The aim is to find which of 15 crystals that contain lead has an effective hole mass of 1.92 mₑ, within 0.06 mₑ. The effective hole mass is calculated for one candidate at a time with PBE in CP2K.

Earlier calculations provide the minimum direct gap of each candidate, as listed below.

<table>
<tr><th>candidate</th><th>minimum direct gap (eV)</th></tr>
<tr><td>Pb6SeS5 (C2/m)</td><td>0.409</td></tr>
<tr><td>Tl2SnPbI6 (P4/mmm)</td><td>0.771</td></tr>
<tr><td>Cs2Pb2Br3Cl3 (P-4m2)</td><td>1.884</td></tr>
<tr><td>SnPb2Te2Se (Imm2)</td><td>0.774</td></tr>
<tr><td>ZnPb2S3 (P3m1)</td><td>1.496</td></tr>
<tr><td>PbBIF4 (F-43m)</td><td>2.806</td></tr>
<tr><td>BaTi3Pb2O9 (Cmmm)</td><td>1.765</td></tr>
<tr><td>Ba3Ti2PbO9 (Amm2)</td><td>1.777</td></tr>
<tr><td>Pb2SeS (Pmm2)</td><td>0.472</td></tr>
<tr><td>RbPbBr3 (cubic perovskite)</td><td>1.629</td></tr>
<tr><td>HfTi2Pb3O9 (P-3m1)</td><td>2.236</td></tr>
<tr><td>Sc2SnPbO6 (Pmn2_1)</td><td>2.023</td></tr>
<tr><td>Ge2PbC3 (P3m1)</td><td>0.979</td></tr>
<tr><td>Pb2SO5 (C2/m)</td><td>3.188</td></tr>
<tr><td>HfTiPb2O6 (P4/m)</td><td>2.182</td></tr>
</table>

Earlier results for crystals that contain lead show that those with a larger minimum direct gap mostly have a larger effective hole mass. This was used to guide the choice of the next candidate. We start with RbPbBr3, which gives an effective hole mass of 0.15 mₑ. The value lies below the target. The next candidate, Pb2SO5, has a larger minimum direct gap of 3.188 eV and gives 1.89 mₑ. This crystal is therefore the one the search was looking for.